### Selection of a crystal by Debye temperature from crystals that contain gallium

To find which of 14 crystals that contain gallium reaches a Debye temperature of 509.18 K to within 10.00 K, candidates were calculated in turn using PBEsol as implemented in the unnamed plane-wave code.

The volume per atom of each candidate is known from earlier calculations and is listed in the following table.

| candidate | volume per atom (Å³) |
|---|---|
| Al2Ga4P3N3 (P3m1) | 15.140 |
| Al3GaInSb5 (R3m) | 30.097 |
| GaCdCuS3 (Cm) | 20.230 |
| GaRu3Ge2 (P6/mmm) | 16.374 |
| Ga2Cu2Te3S (C2) | 24.383 |
| Ga2SbAs (P3m1) | 25.600 |
| Ga3In3SbAs5 (Cm) | 26.357 |
| GaIn5SbAs5 (P3m1) | 28.300 |
| Al7GaP8 (Pm) | 20.424 |
| GaIn2As3 (Imm2) | 26.236 |
| LaSc2GaO6 (R3) | 11.869 |
| GaInAsP (P-4m2) | 23.946 |
| Ga5SbAs2P2 (Imm2) | 22.670 |
| GaInSbAs (R3m) | 28.365 |

In earlier results for crystals that contain gallium, the Debye temperature mostly falls as the volume per atom rises, and this relation guided which candidate came next. For GaIn5SbAs5, the first crystal calculated, the Debye temperature is 232.90 K. As the value is below the target, Al2Ga4P3N3 is chosen next for its smaller volume per atom of 15.140 Å³, and it gives 510.82 K. This crystal is therefore the one that was sought, and the search ended there.